## Looking among crystals that contain sulfur for a given band gap

We want to find, among 12 crystals that contain sulfur, a crystal whose band gap is 0.54 eV, allowing 0.06 eV. The band gap is calculated for one candidate after another with PBEsol in VASP 6.6.1.

The mean atomic mass is already known for each candidate, as listed below.

| candidate | structure | mean atomic mass (u) |
|---|---|---|
| Ba4Zr3HfS12 | P-1 | 69.3 |
| Ge2TeS | P4/mmm | 76.2 |
| AlInS3 | R32 | 47.6 |
| Zn3HgPbS5 | R3m | 76.4 |
| ZrHfSO3 | Pmm2 | 58.3 |
| Zn4SiS6 | Cc | 43.8 |
| Cd5PbTeS5 | Cm | 88.1 |
| Ca3SeS2 | P-3m1 | 43.9 |
| CsCoCuS2 | I-4m2 | 63.9 |
| MgZn5Hg2Te4S4 | P1 | 86.9 |
| GeAs2Te2S2 | I-4m2 | 77.4 |
| LiPrSO | P4/nmm | 49.0 |

Earlier results for crystals that contain sulfur show that those with a higher mean atomic mass mostly have a smaller band gap, and this guides the choice.

1. First we calculate MgZn5Hg2Te4S4 and obtain 0.00 eV.
2. The result falls short of the target. Next comes Zn3HgPbS5, with a lower mean atomic mass of 76.4 u, and it gives 0.58 eV.

With this crystal the target of 0.54 eV is met, and the search ends after two runs.